Finding the thickness of a film with (100) faces at which Al3Ga2Sb5 (C2) reaches a wanted mean nearest-neighbour distance

At which thickness of a film with (100) faces does the mean nearest-neighbour distance of Al3Ga2Sb5 (C2) reach 2.665 Å, within 0.002 Å? We answer this with PBEsol calculations in the unnamed plane-wave code. Runs can be performed at 4.9, 9.7, 14.6 and 19.4 Å, but not at any intermediate setting.

We start at 4.9 Å, which gives 2.770 Å.

The first run used an end setting of the range and gave a value that is too high, so only settings on one side remain. We therefore continue with 9.7 Å, which gives 2.682 Å.

The trend is right but the step was too short, so we run at 14.6 Å and get 2.666 Å.

This is within the tolerance, so the search ends here after three runs.